# Finding a crystal with a wanted formation energy among crystals of space group Imma that contain tin

This search goes through 10 crystals of space group Imma that contain tin to find one with a formation energy of −0.2897 eV/atom, within 0.0500 eV/atom. The formation energy is calculated with PBE in GPAW, one candidate at a time. Since the mean nearest-neighbour distance of each candidate was calculated earlier, we can list it right away:

```json
[
  {"candidate": "Cd2SnO4", "mean nearest-neighbour distance (Å)": 2.137},
  {"candidate": "SrSnO3", "mean nearest-neighbour distance (Å)": 2.167},
  {"candidate": "LuInSn", "mean nearest-neighbour distance (Å)": 3.126},
  {"candidate": "TiSnS4", "mean nearest-neighbour distance (Å)": 2.482},
  {"candidate": "LuGaSn", "mean nearest-neighbour distance (Å)": 2.889},
  {"candidate": "HfSnS4", "mean nearest-neighbour distance (Å)": 2.569},
  {"candidate": "LuAlSn", "mean nearest-neighbour distance (Å)": 2.924},
  {"candidate": "GeSnTe2", "mean nearest-neighbour distance (Å)": 3.066},
  {"candidate": "TiSnTe4", "mean nearest-neighbour distance (Å)": 2.825},
  {"candidate": "Si2Sn", "mean nearest-neighbour distance (Å)": 2.453}
]
```

For crystals of space group Imma that contain tin, earlier results show a common pattern: when the mean nearest-neighbour distance is larger, the formation energy is mostly higher as well. Let's use that to pick candidates.

1. Starting with Cd2SnO4, the calculation yields −1.3127 eV/atom.
2. That falls short, so the next candidate is TiSnTe4, with a larger mean nearest-neighbour distance of 2.825 Å. Its result is −0.3734 eV/atom.
3. Using a straight line through the two latest results, the estimate is a mean nearest-neighbour distance of about 2.886 Å. Of the candidates left, LuGaSn (2.889 Å) is closest, and its result is −0.3112 eV/atom.

Here we have found the crystal we wanted, after three runs.